Among 11 crystals of three elements, we look for a density of 3.1 g/cm³. Anything within 0.4 g/cm³ will do. The density comes from LDA calculations in SIESTA, done for one candidate after another.

Each candidate's mean atomic mass is known in advance. The table gives it:

| candidate | structure | mean atomic mass (u) |
|---|---|---|
| TiTaW2 | P4/mmm | 149 |
| Al3BN4 | Cmc2_1 | 18 |
| SiSn6O8 | F-43m | 58 |
| MgSiN2 | I-42d | 20 |
| HfTaSe4 | C2/m | 113 |
| MoSnS4 | P-6m2 | 57 |
| Sn2SeS3 | Pmc2_1 | 69 |
| Zn2PCl | P3m1 | 49 |
| Hf4CN | Cmmm | 123 |
| ZrNbO4 | R-3m | 41 |
| TaWSi2 | P-6m2 | 105 |

In earlier results for crystals of three elements, mean atomic mass and density mostly rise together. So we pick candidates by their mean atomic mass.

Candidate one is Hf4CN, with a result of 13.5 g/cm³.

Too high, so the next pick has a lower mean atomic mass. That is Al3BN4, at 18 u, and it comes out at 3.4 g/cm³.

This crystal meets the target, 3.1 g/cm³, and we stop after two runs.